The task is to find the strain along [100] under uniaxial stress that brings the band gap of HfSnTe2Se2 (C2) to 0.625 eV, within 0.004 eV, using r2SCAN in VASP. The runs available to us cover -1.5, -0.75, 0, +0.75 and +1.5 %, and nothing in between.

Our first run is at 0 %, and it returns 0.672 eV.

Since the value is above the target and one run doesn't show the direction, we add a second run at −1.5 %, which gives 0.627 eV. So we are within the tolerance of the target and can stop here.